This section determines which biaxial strain in the (100) plane brings the strain normal to the plane of ZrO2 (P4_2/mnm) to -1.651 % within 0.300 %, using PBE in VASP. Calculations are available only at -2.4, -1.2, +1.2 and +2.4 %.

At +2.4 %, the starting point, the value is -3.016 %. It is known that a crystal that is stretched in a plane usually gets thinner across it. Given a result that is too low, the search continued with -1.2 %, which gave 1.524 %. A straight line through the last two runs reaches the target at about +1.3 %. The nearest available setting is +1.2 %, which gives -1.507 %. With this result inside the tolerance, the search is complete.

For reference, the runs described above are listed below in the sequence in which they were made.

| strain (%) | normal strain (%) |
|---|---|
| 2.4 | -3.016 |
| -1.2 | 1.524 |
| 1.2 | -1.507 |